The aim is to find the strain along [001] under uniaxial stress at which the uniaxial stress of AlGaInSb3 (Cm) reaches 0.840 GPa, within 0.200 GPa. This is determined by calculations with r2SCAN in the unnamed code. Results may be obtained at -3, -1.5, +1.5 and +3 %, but not at intermediate or other settings.

The search begins at -1.5 %, where the result is -0.791 GPa. At this stage the result was too low. It is known that more stretching needs more tensile stress. Accordingly, the search moved to +3 %, where the calculated value was 1.708 GPa. A straight line through the last two runs reaches the target at about +1.4 %. The nearest available setting, +1.5 %, gives 0.837 GPa. This result lies within the tolerance, and the search ended.